The aim was to find the biaxial strain in the (001) plane at which the band gap of SiGe2SnO8 (P2/m) reached 1.746 eV, within 0.010 eV. This was determined by calculations with PBE+D3(BJ) in SIESTA. The geometries used here came from an earlier relaxation with PBEsol. The available settings were limited to -1, -0.5, 0, +0.5 and +1 %, and no runs were made at other values.

The search began at 0 %, where the calculation gave 1.579 eV. The value lay below the target. Since a single run gave no direction, a second was made at −0.5 %, giving 1.656 eV. A linear estimate from the last two runs gave about −1.08 %, and the calculation was therefore made at −1 %, the nearest setting, yielding 1.740 eV. This met the tolerance, and the search stopped after three runs.

Each of the runs described above appears in the table below, in the order in which it was made.

```
strain (%)	band gap (eV)
0	1.579
-0.5	1.656
-1	1.740
```